For TaNbCN (R3m), the biaxial strain in the (11-20) plane is varied until the calculated mean nearest-neighbour distance equals 2.171 Å within 0.002 Å. All runs use PET-OMat-S in UPET 0.3.1. Calculations are available only at the settings -1.5, 0, +1.5 and +3 %.

At 0 %, the first calculation yields 2.197 Å. It is established that stretching a crystal usually moves its atoms apart. Since the value so far is too high, the search moved to −1.5 %, where the calculation gave 2.171 Å. With 2.171 Å at −1.5 %, the target of 2.171 Å is reached, and the search is complete after two runs.